Which of 15 crystals that contain indium reaches a band gap of 3.038 eV within 0.100 eV? I address this with optB88-vdW calculations in VASP, one candidate after another. The geometries come from an earlier relaxation with r2SCAN, not from the method used for the properties. The mean atomic mass is already known for every candidate and is listed below.

| candidate | structure | mean atomic mass (u) |
|---|---|---|
| InGaZnO4 | R3m | 45 |
| Y3In2N5 | Immm | 57 |
| InAu3Pd | P3m1 | 162 |
| Ga3In2As5 | I-4m2 | 81 |
| AlIn3N4 | Pm | 53 |
| InAg2 | Cmcm | 110 |
| InCu | R-3m | 89 |
| AlIn2N3 | Immm | 50 |
| InAg | C2/m | 111 |
| InBO3 | R-3c | 35 |
| AlGa2InSb4 | Pmm2 | 96 |
| TaInO4 | P2/c | 60 |
| In6Sb3As2P | Cm | 103 |
| ScAlIn2N4 | I-4m2 | 45 |
| ScAl2InO6 | Cm | 31 |

In earlier results for crystals that contain indium, candidates with a higher mean atomic mass mostly showed a smaller band gap. I choose the next candidate accordingly.

For the first candidate, InAu3Pd, the calculation gives 0.000 eV.

Too low. A crystal with a lower mean atomic mass comes next, namely Ga3In2As5 at 81 u, which gives 0.000 eV.

Since the value is too low, the next candidate should have a lower mean atomic mass. I take InBO3 (35 u), which yields 2.987 eV.

I therefore take this crystal as the one I was looking for, since its result meets the target within the tolerance. In total I made three runs.